Target work function among films that contain silicon

Goal: a work function of 4.76 eV, within 0.07 eV, among 14 films that contain silicon. One candidate per run, calculated with LDA in VASP. The mean nearest-neighbour distance of every candidate is known from earlier calculations and is listed below.

```
candidate        crystal structure                     film  mean nearest-neighbour distance (Å)
SrSi(100)                     Cmcm                    7.1 Å                               2.7943
CoNiSiGe(010)               Pmc2_1                   17.2 Å                               2.2479
Ta2W3MoSi3(010)                  –   9 Å, Mo at the surface                               2.4981
TiSi2(010)                    Fddd                    8.1 Å                               2.4788
W2MoSi5Ge(010)                Fmm2                   13.6 Å                               2.5334
TaSi(0001)                P6_3/mmc                    4.9 Å                               2.4989
Co2NiSi6(11-20)              P-3m1                    7.5 Å                               2.2737
La2NiSi3(11-20)              P-6m2                    4.0 Å                               2.4542
ZrTiSi4(010)                  Pmmn                    5.4 Å                               2.4859
PtSi(010)                     Pnma                    9.0 Å                               2.3701
Zr2Ti3Si5(010)                   –  10 Å, Zr at the surface                               2.6122
MnCo2Si(110)               Heusler                    3.9 Å                               2.3253
WMo2Si6(001)                  C222                   13.1 Å                               2.4956
SrAg2Si2(100)               I4/mmm                    4.3 Å                               2.5371
```

Earlier results for films that contain silicon indicate that those with a larger mean nearest-neighbour distance mostly have a smaller work function, and the search uses this.

1. Run 1: SrAg2Si2(100), giving 3.90 eV.
2. This is too low, so the next candidate has a smaller mean nearest-neighbour distance: MnCo2Si(110), with 2.3253 Å. It gives 4.98 eV.
3. A straight line through the last two results puts the target at a mean nearest-neighbour distance of about 2.3684 Å. Of the remaining candidates, PtSi(010) comes nearest (2.3701 Å) and gives 5.21 eV.
4. PtSi(010) runs against the heuristic: its result lies further from the target. Other factors than mean nearest-neighbour distance matter, so the search continues. Since the value is too high, the next candidate is TiSi2(010), whose mean nearest-neighbour distance is larger (2.4788 Å). Result: 4.75 eV.

The search stops here, since this crystal matches 4.76 eV.